Search among 10 crystals of space group Pm-3m for a maximum instantaneous d-shell moment of 1.9 μB, within 0.1 μB. Method: PBEsol+DMFT in w2dynamics, one candidate per run. The crystal structures were relaxed beforehand with r2SCAN. The DMFT results are for the paramagnetic state at 600 K. The maximum lasting d-shell moment of each candidate is known from earlier calculations:

<table>
<tr><th>candidate</th><th>max. lasting moment of a d shell (μB)</th></tr>
<tr><td>Co3InN</td><td>0.568</td></tr>
<tr><td>ScMn3S4</td><td>4.332</td></tr>
<tr><td>Ti3AlN4</td><td>0.092</td></tr>
<tr><td>Ti3AlN</td><td>0.196</td></tr>
<tr><td>Mg3FeO4</td><td>3.830</td></tr>
<tr><td>Ta3MoC4</td><td>0.176</td></tr>
<tr><td>Ti4O</td><td>0.199</td></tr>
<tr><td>Ti3CrN4</td><td>2.297</td></tr>
<tr><td>HfV3N4</td><td>0.893</td></tr>
<tr><td>TiAl3N4</td><td>0.182</td></tr>
</table>

Among crystals of space group Pm-3m, a larger maximum lasting d-shell moment mostly goes with a larger maximum instantaneous d-shell moment, according to earlier results. The search uses this. Starting with Co3InN, the calculation gives 1.5 μB. The value is too low. Ti3CrN4, with a larger maximum lasting d-shell moment of 2.297 μB, comes next and gives 2.8 μB. The last two results, joined by a straight line, place the target near a maximum lasting d-shell moment of 1.100 μB. HfV3N4, with 0.893 μB, is closest of those left. Result: 1.9 μB. This crystal is the one sought. Search complete.